Mean nearest-neighbour distance of NbV (Cmmm) as a function of biaxial strain in the (010) plane

Target: a mean nearest-neighbour distance of 2.6729 Å within 0.0060 Å for NbV (Cmmm). Variable: biaxial strain in the (010) plane. Calculations: LAK, VASP 6.6.1. Restriction: the setting is limited to -2.4, -1.2, 0, +1.2 and +2.4 %.

The first run is at 0 % and gives 2.6869 Å. The value so far is too high. Since stretching a crystal usually moves its atoms apart, the next setting is -2.4 %, on the side this indicates. It gives 2.6225 Å.

Target bracketed by -2.4 % and 0 %. Next: -1.2 %, giving 2.6547 Å. No setting meets the target. The neighbouring settings -1.2 % and 0 % give results on either side of 2.6729 Å, but neither lies within the tolerance. The closer is 0 %, with 2.6869 Å. Linear interpolation between the two results reaches the target at about -0.5 %.